**Al2InCuO4 (P-6m2): finding the strain along [11-20] under uniaxial stress that gives a chosen density**

This section determines the strain along [11-20] under uniaxial stress at which Al2InCuO4 (P-6m2) attains a density of 5.76 g/cm³, with a tolerance of 0.01 g/cm³. All runs use PBEsol in VASP. The available runs are limited to -2.25, -1.5, -0.75 and 0 %.

We begin at 0 %. The result is 5.67 g/cm³. At this stage the value is too low. Because stretching a crystal usually lowers its density, the search moves to -1.5 %. The result is 5.73 g/cm³. The last two runs define a straight line. It meets the target at roughly -2.25 %, so the next run is at -2.25 %. The value is 5.76 g/cm³. This value is close enough to the target of 5.76 g/cm³. No further run is needed.